### Candidates for a given bulk modulus among crystals of space group P312

The question addressed is which of 14 crystals of space group P312 has a bulk modulus of 138.2 GPa, within 4.0 GPa. The bulk modulus is calculated one candidate at a time with SevenNet-l3i5 in SevenNet.

Earlier calculations provide the formation energy of every candidate, as shown below.

| candidate | formation energy (eV/atom) |
|---|---|
| LaTiAsO6 | -2.538 |
| LaTiBiO6 | -2.334 |
| AlGaCu2O4 | -1.703 |
| TaAl10W | -0.189 |
| Zr3Hf3O2 | -1.372 |
| Al10WMo | -0.232 |
| Mn3Zn2CdTe6 | -0.144 |
| MnZnTe2 | -0.118 |
| GaBiTeO6 | -1.356 |
| MnCdTe2 | -0.188 |
| SrBiSbO6 | -1.641 |
| Pb2Sb3AsO12 | -1.380 |
| AlInCu2O4 | -1.570 |
| PbSbAsO6 | -1.342 |

Earlier results for crystals of space group P312 show that those with a higher formation energy mostly have a lower bulk modulus. This trend is used to guide the choice of candidates.

A first calculation was made for Al10WMo, giving 129.6 GPa. To bring the result up, a candidate with a lower formation energy is needed. The next calculation is for PbSbAsO6, with a formation energy of -1.342 eV/atom, and gives 99.2 GPa. The result for PbSbAsO6 moved away from the target, against the rule of thumb, so the formation energy is evidently not all that counts. The search was continued. Since the result was too low, LaTiBiO6 was chosen next for its lower formation energy of -2.334 eV/atom. A value of 117.1 GPa was obtained. The value is too low. The search moves to a lower formation energy. For LaTiAsO6, with -2.538 eV/atom, the result is 135.7 GPa. This crystal is therefore taken to be the one sought, and the search is concluded after four runs.